For Si2Ge3C (P3m1), the biaxial strain in the (0001) plane is varied until the density equals 4.337 g/cm³ within 0.004 g/cm³. All runs use MACE-MPA-0 in MACE. Calculations are possible at -1.5, -1, -0.5 and 0 % and at no other setting.

First, -1 % is tried, giving 4.364 g/cm³.

The value so far is too high. Since stretching a crystal usually lowers its density, -0.5 % was run next. It gave 4.335 g/cm³.

The target is reached within the tolerance, and the search is stopped.

Interpolation between runs puts exactly 4.337 g/cm³ at about -0.534 %.